To find the biaxial strain in the (001) plane at which Na2PtH4 (I4/mmm) had a density of 4.577 g/cm³, within 0.010 g/cm³, a series of PBEsol calculations was run in Quantum ESPRESSO. Only the settings -1, 0, +1 and +2 % were available for the runs.

A first run was made at 0 % and gave 4.545 g/cm³. The result up to this point had been too low. As stretching a crystal usually lowers its density, -1 % lay on the side that should correct this, and it gave 4.611 g/cm³. Although the target of 4.577 g/cm³ fell between the results for the neighbouring settings -1 % and 0 %, both missed it by more than the tolerance. The best of them was 0 %, which gave 4.545 g/cm³. A linear estimate put the target at about -0.5 %.